The search covers 11 crystals that contain sulfur. Target: a minimum direct gap of 1.22 eV, within 0.09 eV. Each candidate is calculated in turn, with MS2 in GPAW 26.7.0. Before these calculations, each structure was relaxed with PBE. The table below gives the known mean atomic mass of each candidate.

| candidate | structure | mean atomic mass (u) |
|---|---|---|
| MgZnSeS | P3m1 | 50.2 |
| Pb3Se2S | P-3m1 | 135.3 |
| Li4InAg3S4 | P-43m | 49.5 |
| Sr2PtSO6 | I4/m | 49.8 |
| GaIn3S6 | R3 | 60.7 |
| LiGaS2 | I-42d | 35.2 |
| Na2ZnS2 | P2_1/c | 35.1 |
| Pb8Te3Se3S2 | Pm | 146.3 |
| Pb2SeS | R-3m | 131.4 |
| ZnHg2S3 | P3m1 | 93.8 |
| ZrS2 | P4_2/nmc | 51.8 |

Earlier results cover crystals that contain sulfur. In these, the minimum direct gap is mostly smaller where the mean atomic mass is higher. The search uses this as a guide.

Pb2SeS is calculated first. It gives 0.50 eV. That is too low. The next candidate has a lower mean atomic mass: ZnHg2S3, at 93.8 u. It gives 0.28 eV. Against expectation, ZnHg2S3 moved the result away from the target. The mean atomic mass does not explain everything. Since that is too low, ZrS2 is run next for its lower mean atomic mass (51.8 u). It gives 1.26 eV. This is the crystal sought. The search ends.